# Screening crystals that contain ruthenium for a target formation energy

We search 12 crystals that contain ruthenium for a formation energy of −1.340 eV/atom, within 0.060 eV/atom, running PW91 in SIESTA on a single candidate at each step.

The mean atomic mass of each candidate is already known and appears in the table below.

| candidate | structure | mean atomic mass (u) |
|---|---|---|
| Al3Cu2Ru5 | P2/m | 71 |
| ZrRuN2 | P-6m2 | 55 |
| HfRuN | P3m1 | 98 |
| AlRuSb2O6 | C2/m | 47 |
| AlRu2Mo | Heusler | 81 |
| TaRu | R-3m | 141 |
| RuWO4 | Cmmm | 58 |
| Al2CoRu | I4/mmm | 53 |
| Al2NiRu | P4/mmm | 53 |
| IrRuW2O8 | Cmm2 | 66 |
| NiRu3Si3Ge | Pm | 65 |
| NbRu | R-3m | 97 |

Earlier results for crystals that contain ruthenium show that those with a higher mean atomic mass mostly have a higher formation energy. This guides the choice of the next candidate.

The search begins with AlRu2Mo. Its formation energy comes out at −0.313 eV/atom. This is too high, so the next candidate has a lower mean atomic mass: AlRuSb2O6, at 47 u. It gives −1.339 eV/atom. This meets the target of −1.340 eV/atom, and the search stops after two runs.